Which of 13 crystals that contain lithium has a band gap of 4.3 eV, within 0.2 eV? The band gap is calculated with PBEsol in VASP, one candidate at a time. The following values of formation energy come from earlier calculations on the candidates.

\begin{tabular}{lr}
\hline
candidate & formation energy (eV/atom) \\
\hline
Li3AgF4 (R-3m) & -2.45 \\
Li2SnCl6 (Fm-3m) & -1.18 \\
Na2LiCo3O6 (C2/m) & -1.44 \\
LiInPt2 (P4/mmm) & -0.59 \\
LiAlSi2O6 (C2/c) & -2.89 \\
LiAsCl6 (R-3) & -0.79 \\
LiPt2Ge (Heusler) & -0.55 \\
Li2Cu2TeSe (P4mm) & -0.59 \\
KNa4LiSb2 (R-3m) & -0.41 \\
LiTlNiF4 (I4mm) & -1.92 \\
Li4Co4As3P (Amm2) & -0.57 \\
LiAg7O4 (R-3m) & -0.29 \\
Li2CdSnPb2 (R3m) & -0.16 \\
\hline
\end{tabular}

In earlier results for crystals that contain lithium, those whose formation energy is higher mostly have a smaller band gap. The selection follows this rule, restricted to crystals that contain lithium.

The search begins with Li4Co4As3P, whose band gap comes out at 0.0 eV.

The result falls short of the target. Next is LiAlSi2O6, whose formation energy is lower at -2.89 eV/atom, and it gives 5.4 eV.

Linear estimate: a formation energy of about -2.42 eV/atom. The nearest remaining candidate, Li3AgF4 (-2.45 eV/atom), gives 2.2 eV.

No untried candidate has a formation energy between -2.89 eV/atom and -2.45 eV/atom, the interval indicated by the search rule and the results obtained. The search stopped after three runs. Closest value: 5.4 eV, for LiAlSi2O6.